**Which of the crystals that contain gallium meets a set maximum zone-centre phonon frequency without LO shift**

The aim was to find which of 15 crystals that contain gallium had a maximum zone-centre phonon frequency without LO shift of 363 cm⁻¹, within 20 cm⁻¹. The maximum zone-centre phonon frequency without LO shift was calculated for one candidate at a time with PBE+D3(BJ) in CP2K 2026.2. Each candidate's bulk modulus, as obtained in earlier calculations, is given in the following table.

```
candidate          bulk modulus (GPa)
GaIn2AsN2 (Imm2)               101.86
AlGaIn2Sb4 (R3m)                45.60
GaCuCl4 (P2/m)                  24.25
Ga4As3P (P-43m)                 70.73
GaInO3 (P6_3/mmc)              173.45
Ga2In2Bi3As (R3m)               41.30
AlGaInP3 (Imm2)                 78.08
Ga2TeSe (P-3m1)                 29.44
Al2GaInO6 (R3)                 194.87
GaInSe2 (P6_3mc)                32.78
GaIn2Sb2As (Imm2)               46.81
GaInTe2 (R3m)                   27.31
GaInS2 (R3m)                    33.96
GaAlN2 (P-4m2)                 188.17
Al2GaSb2As (P3m1)               56.29
```

The choice of candidates followed a trend seen in earlier results for crystals that contain gallium: where the bulk modulus was higher, the maximum zone-centre phonon frequency without LO shift was mostly higher as well.

For GaIn2Sb2As, the first candidate, the result was 238 cm⁻¹. The result lay below the target. The next candidate, GaIn2AsN2, had a higher bulk modulus (101.86 GPa) and gave 554 cm⁻¹. A straight line through the last two results put the target at a bulk modulus of about 68.59 GPa. Of the remaining candidates, Ga4As3P came nearest (70.73 GPa) and gave 349 cm⁻¹. This was the crystal sought, and the search for 363 cm⁻¹ ended after three runs.